## Biaxial strain in the (001) plane as a handle on the maximum atomic spin moment of MnFe3Ni4 (P2/m)

At which biaxial strain in the (001) plane does the maximum atomic spin moment of MnFe3Ni4 (P2/m) reach 2.481 μB, to within 0.005 μB? We answer this with PBEsol calculations in VASP. Only the settings -1.5, -0.75, 0, +0.75 and +1.5 % are available for runs.

We start at +1.5 % and obtain 2.554 μB. Starting from an extreme setting gave a value that is too high. That leaves settings on one side only, and the next run, with +0.75 %, gives 2.534 μB.

A straight line through the two latest results hits the target at about −1.24 %. The closest setting is −1.5 %, with a result of 2.449 μB. A linear estimate from the last two runs puts the target near −0.65 %. We run at −0.75 %, the closest setting available, and get 2.478 μB. That is close enough to the target of 2.481 μB, and the search stops.